This memo sets out a search among 13 crystals that contain niobium for a shear modulus of 69.0 GPa within 2.0 GPa, calculating one candidate at a time with SevenNet-0 in SevenNet 0.13.0.

Previous calculations provide the volume per atom for each candidate, as follows.

| candidate | volume per atom (Å³) |
|---|---|
| TaNbO4 (Cmmm) | 12.1 |
| Nb4AgBiO12 (P-1) | 18.7 |
| TiNbSi4 (F222) | 14.6 |
| NbSeO (Cmmm) | 16.9 |
| YScTaNbO8 (C2) | 12.0 |
| SrCaNb2O6 (P4/mmm) | 13.5 |
| Nb3CoPd2Ge3 (Amm2) | 15.6 |
| Li2TaNbO6 (Amm2) | 14.7 |
| TaNbMn4 (F-43m) | 13.3 |
| Ba2NbO4 (I4/mmm) | 16.8 |
| TaNbWP3 (Amm2) | 15.4 |
| ZrNb3N4 (P-6m2) | 11.2 |
| Zr2NbO6 (I4/mmm) | 11.1 |

Past results for crystals that contain niobium suggest that a larger volume per atom mostly means a lower shear modulus, and this is used to guide the search. We began with NbSeO, which gives 45.7 GPa. Next comes TiNbSi4, chosen for its smaller volume per atom of 14.6 Å³ because the last result was too low, and it yields 61.0 GPa. The value falls short of the target. We therefore moved to SrCaNb2O6, whose volume per atom is smaller at 13.5 Å³, and obtained 62.4 GPa. This is below the target, so a crystal with a smaller volume per atom was chosen next: TaNbMn4, whose volume per atom is 13.3 Å³. It gives 24.8 GPa. The result for TaNbMn4 moved away from the target, contrary to the rule of thumb, so the volume per atom is not the only factor at work. Next comes Zr2NbO6, chosen for its smaller volume per atom of 11.1 Å³ because the last result was too low, and it yields 80.5 GPa. The value exceeds the target. We therefore moved to TaNbO4, whose volume per atom is larger at 12.1 Å³, and obtained 69.2 GPa. This crystal meets the requirement, and no further candidates need checking.